Which of 11 crystals that contain oxygen has a longitudinal speed of sound of 6.54 km/s, within 0.20 km/s? The longitudinal speed of sound is calculated one candidate at a time with CHGNet 0.3.0 in the chgnet package.

For each candidate, the mean atomic mass is known in advance. The values are:

| candidate | mean atomic mass (u) |
|---|---|
| MoO3 (P4/nmm) | 35.99 |
| Al2O3 (R-3c) | 20.39 |
| Ba2TiO4 (I4/mmm) | 55.22 |
| MgCd2CuO4 (R3m) | 47.08 |
| GaCuW2O8 (P2) | 52.41 |
| MgO (rock salt) | 20.15 |
| BaZrFe2O6 (R3) | 43.62 |
| TiZn3NiSiO8 (R3m) | 32.77 |
| Al2O3 (R3m) | 20.39 |
| Lu2O3 (R-3) | 79.59 |
| CaFeBrO2 (C2/m) | 41.56 |

Earlier results for crystals that contain oxygen show that those with a higher mean atomic mass mostly have a lower longitudinal speed of sound. This guides the choice.

The search begins with CaFeBrO2. The calculated longitudinal speed of sound is 4.30 km/s.

Too low. Next is Al2O3 (R3m), whose mean atomic mass is lower at 20.39 u. The result is 9.50 km/s.

The linear estimate for the mean atomic mass is about 32.44 u. TiZn3NiSiO8 comes closest among the remaining candidates, at 32.77 u. Result: 6.63 km/s.

This crystal matches the target. No further candidates are needed.